We search 14 crystals that contain sulfur for a minimum direct gap of 2.27 eV, within 0.10 eV, calculating one candidate at a time with HSE06@PBE in GPAW 26.7.0. All structures here are relaxed beforehand with r2SCAN.

The table lists the mean atomic mass of each candidate, which we already know.

```
candidate      structure  mean atomic mass (u)
Ge4Te2SeS           C2/m                    82
HfSO               P2_13                    76
CdSbS2Br            C2/m                    76
Na3AsS4            I-43m                    34
BaNa2S2            P-3m1                    49
GeSnSeS3              P1                    61
Cd2SeS            P6_3mc                    84
Ca3SeS2            P-6m2                    44
Zn4CdS5             P3m1                    53
Zn4TeSe2S          I-42m                    72
Rb2S        antifluorite                    68
Ge6Te3Se2S          C2/m                    84
Zn5SeS4             Imm2                    53
Zn2BeHg3S6            Cm                    78
```

For crystals that contain sulfur, earlier results link a higher mean atomic mass to a smaller minimum direct gap in most cases. We let this steer the search.

For Ca3SeS2, our first candidate, the minimum direct gap is 3.76 eV.

Since the value lies above the target, we move to a higher mean atomic mass and take GeSnSeS3, at 61 u. It yields 2.88 eV.

Linear estimate: a mean atomic mass of about 73 u. Among the remaining crystals, Zn4TeSe2S (72 u) comes nearest, and its result is 2.28 eV.

The result lies within the tolerance of the target, which makes this the crystal we seek.